## Finding the biaxial strain in the (001) plane that gives Zr2HfTiO8 (Pm) a target volume per atom

We determine, through calculations with PBEsol in VASP, the biaxial strain in the (001) plane at which the volume per atom of Zr2HfTiO8 (Pm) equals 19.59 Å³ within 0.03 Å³. Runs were possible at -3, -1.5, 0, +1.5 and +3 % and at no other settings, which limits the question to these points.

We begin at 0 %, which yields 19.74 Å³. The value so far was too high. Because stretching a crystal usually gives it more volume, the next run used -3 %, which gave 19.27 Å³. A linear estimate from the last two runs points to about -1.0 %, so we run at -1.5 %, the closest available setting, and obtain 19.61 Å³. The value is therefore acceptable, and the search concludes after three runs in total.